Matching a target maximum zone-centre phonon frequency without LO shift within a set of crystals of space group P4mm that contain phosphorus

The task is to find, among 8 crystals of space group P4mm that contain phosphorus, a crystal with a maximum zone-centre phonon frequency without LO shift of 339 cm⁻¹, within 7 cm⁻¹. Each candidate is calculated in turn with PET-OMat-S in UPET. From earlier calculations we already know the bulk modulus of each candidate:

| candidate | bulk modulus (GPa) |
|---|---|
| Ba2Pd4Bi3P | 49.0 |
| Co2Cu2AsP | 156.0 |
| Ba2Pd4Sb3P | 49.5 |
| Ru4AsP | 226.5 |
| Li4Mn4As3P | 65.5 |
| Hf2Sn2PI | 87.2 |
| Ba2Pd4As3P | 58.8 |
| Ru4BiP | 147.1 |

We let earlier results for crystals of space group P4mm that contain phosphorus guide the choice. In those, the ones with a higher bulk modulus mostly have a higher maximum zone-centre phonon frequency without LO shift.

The first candidate is Ba2Pd4Sb3P, with a maximum zone-centre phonon frequency without LO shift of 260 cm⁻¹.

With the result below the target, the next choice is Li4Mn4As3P, which has a higher bulk modulus of 65.5 GPa. Its result is 396 cm⁻¹.

The last two results, joined by a straight line, call for a bulk modulus of about 58.8 GPa. We take Ba2Pd4As3P, the nearest remaining match at 58.8 GPa, and get 269 cm⁻¹.

After three runs, the search ends without a match. Judging by the results so far and the rule that guided the search, the crystal we want should have a bulk modulus between 58.8 GPa and 65.5 GPa, but none of the untried candidates falls in that range. The closest result came from Li4Mn4As3P, at 396 cm⁻¹.